# Matching a wanted formation energy in Sn4Se3S5 (Cm) by changing the share of Se replaced by Te

At what share of Se replaced by Te does Sn4Se3S5 (Cm) reach a formation energy of -0.41 eV/atom, to within 0.01 eV/atom? I run PBEsol calculations in GPAW 26.7.0 to answer that. I can run the calculations at 0, 33.3, 66.7 and 100 % and at no other settings.

The first run, at 66.7 %, gives -0.33 eV/atom. The value is too high. With only one run I cannot tell the direction, so I try 0 % next and get -0.41 eV/atom. That result is close enough to -0.41 eV/atom, and the search ends after two runs.